At which number of layers does the energy above the bulk of CuSbPCl (P3m1) come to 0.615 J/m², within 0.010 J/m²? I answered this with PBE+D3(BJ) calculations in VASP. The settings are limited to 1, 2, 3 and 4 layers, so any run has to use one of them.

At 3 layers, the first run gave 0.858 J/m². The value is too high, and one run alone does not show the direction. A second run at 4 layers gave 0.874 J/m². Wrong direction. On the other side, at 1 layer, I got 0.609 J/m². Since this lies within the tolerance, no further runs were needed. The search took three runs in total.